## Al3Pt2 (P-3m1): matching a target lattice parameter a by adjusting the pressure

For Al3Pt2 (P-3m1), we look for the pressure at which the lattice parameter a comes to 4.1189 Å within 0.0060 Å. All runs use PBE and are done in VASP 6.6.1. Runs can be done at 0, 4, 8, 12 and 16 GPa, but not at any setting in between or beyond.

The first run, at 8 GPa, gives 4.1718 Å. So far the value is too high. Since pressure usually shortens the lattice parameters, the next setting to try is 16 GPa, which gives 4.1148 Å. That meets the target: at 16 GPa the result is 4.1148 Å, after two runs in total. Interpolation between the runs places exactly 4.1189 Å at about 15.42 GPa.